We screen 13 crystals that contain tin for a volume per atom of 23.10 Å³, within 0.60 Å³, calculating one candidate after another with PET-MAD-S 1.6 in UPET.

Each candidate's mean atomic mass is already available, as listed below.

```
candidate      structure  mean atomic mass (u)
Nb6SnPb             Pm-3                 110.4
LiIr2Sn          Heusler                 127.5
Ti3Sn         Cu3Au type                  65.6
ZnAl2SnN4             Pm                  36.8
Ga2CuSnN4          P-6m2                  47.2
InAuPtSn            P3m1                 156.4
SiSn                Pmm2                  73.4
SnPSe3            P2_1/c                  77.3
Zr2SnN4             Imma                  51.0
HfSn3TeSe2S5          P1                  81.7
SnO2              rutile                  50.2
CuPdSn2             Pmma                 101.8
ZnAg2SnS4         Pmn2_1                  66.0
```

In crystals that contain tin, earlier results link a higher mean atomic mass mostly to a larger volume per atom. This trend guides which candidate comes next. We start with SiSn, which gives 27.19 Å³. Since the value exceeds the target, Ga2CuSnN4 follows, with a lower mean atomic mass (47.2 u) and a result of 12.04 Å³. A linear estimate from the last two results gives a mean atomic mass of about 66.3 u. The closest remaining candidate, ZnAg2SnS4 at 66.0 u, yields 23.02 Å³. The result meets the target of 23.10 Å³ within tolerance, and the search ends with this crystal after three runs.